We determine, through calculations with SevenNet-0 in SevenNet, the biaxial strain in the (0001) plane at which the density of LuY2ScO6 (P3m1) equals 6.298 g/cm³ within 0.005 g/cm³. Only the settings -0.75, 0, +0.75 and +1.5 % were available for the calculations, and any answer must be drawn from them.

At 0 %, the initial run gives 6.334 g/cm³. The value so far was too high. Because stretching a crystal usually lowers its density, the next run used +0.75 %, which gave 6.298 g/cm³. That is close enough to the target of 6.298 g/cm³, and the search is complete after two runs.